Among 12 gallium-doped crystals, which one reaches a substitution energy of 5.50 eV, to within 0.20 eV? Candidates are calculated one by one with PBE in VASP 6.6.1.

The following table shows the change in volume per atom of the candidates, as obtained in earlier calculations.

| candidate | crystal structure | defect | change in volume (%) |
|---|---|---|---|
| Li2AlInS4 | I-4 | Ga-doped, cell of 32 atoms | -1.634 |
| SiO2 | P3_221 | Ga-doped, cell of 27 atoms | 3.615 |
| Si5Ge3C2 | R3m | Ga-doped, cell of 30 atoms | 0.263 |
| Al5W | P6_322 | Ga-doped, cell of 36 atoms | 0.059 |
| Mg2SiSnN4 | I-4 | Ga-doped, cell of 32 atoms | -1.464 |
| AlN | rock salt | Ga-doped, cell of 54 atoms | 0.605 |
| Ta2Si | I4/mcm | Ga-doped, cell of 24 atoms | 0.633 |
| ZnAl2 | P-3m1 | Ga-doped, −3% biaxial strain in the (0001) plane, cell of 27 atoms | -0.240 |
| ScNbSi2O8 | I-4m2 | Ga-doped, cell of 36 atoms | 2.150 |
| ZrHfCu2Si4 | P4mm | Ga-doped, cell of 32 atoms | 0.578 |
| Si2SnC3 | P3m1 | Ga-doped, cell of 24 atoms | -2.724 |
| CoCl2 | I-42d | Ga-doped, cell of 30 atoms | 1.025 |

For gallium-doped crystals, earlier results suggest that a larger change in volume per atom mostly goes with a higher substitution energy, and the choice of candidates follows this. First candidate: Ga-doped Al5W, with a substitution energy of 0.29 eV. Since the value is too low, a larger change in volume per atom is needed. Ga-doped SiO2 has 3.615 % and gives 5.61 eV. This is the crystal that was looked for, so the search ends here.